The biaxial strain in the (001) plane at which the in-plane stress of Si7Sn (Amm2) reaches -3.39 GPa within 0.30 GPa is sought. It is determined by r2SCAN calculations with VASP. Runs are restricted to -2, -1, +1 and +2 %, and no other settings can be used.

A first run is made at +2 %, giving 3.05 GPa.

It is known that more stretching needs more tensile stress. With the current value too high, -1 % was therefore chosen next, and -1.66 GPa was obtained.

Linear estimation from the last two runs gives about -2.1 %. The run is made at -2 %, the closest available, with the result -3.44 GPa.

The target of -3.39 GPa is thus met within the tolerance, and the search is concluded after three runs.